For 8 crystals of space group P4/mmm I look for a basal-plane Drude plasma energy of 3.5 eV, allowing 0.1 eV. The basal-plane Drude plasma energy is calculated in the unnamed plane-wave code with r2SCAN+rVV10, one candidate after another.

Earlier calculations give the following values of Fermi velocity for the candidates.

| candidate | mean Fermi velocity (×10⁵ m/s) |
|---|---|
| AlCuPt2 | 6.594 |
| RhW | 8.002 |
| AlCuRh2 | 2.896 |
| AlCuPd2 | 7.376 |
| AlNi2Cu | 4.719 |
| CoW | 6.100 |
| NbAlRh2 | 6.074 |
| IrW | 8.496 |

Earlier results for crystals of space group P4/mmm show that those with a higher Fermi velocity mostly have a higher basal-plane Drude plasma energy, and I use this to guide the choice.

I start with RhW and obtain 7.5 eV. That is too high, so I turn to a crystal with a lower Fermi velocity: AlNi2Cu, whose Fermi velocity is 4.719 ×10⁵ m/s. It gives 3.5 eV. This crystal fits 3.5 eV, and it ends the search after two runs.